### Adjusting the biaxial strain in the (001) plane to set the density of La2CuO4 (I4/mmm)

The target is a density of 6.83 g/cm³ for La2CuO4 (I4/mmm), with a tolerance of 0.01 g/cm³. We vary the biaxial strain in the (001) plane and calculate each setting with PBE in CP2K 2026.2. We can run the calculation at 0, +1, +2 and +3 %, and at no other setting.

The search begins at 0 %, with a result of 6.92 g/cm³. The result so far is too high, and stretching a crystal usually lowers its density. On that basis the search continues with +2 %, which returns 6.76 g/cm³.

From the last two runs, a linear estimate gives about +1.1 %. At +1 %, the nearest available setting, the result is 6.84 g/cm³. This meets the target of 6.83 g/cm³ within the tolerance, so no further runs are needed.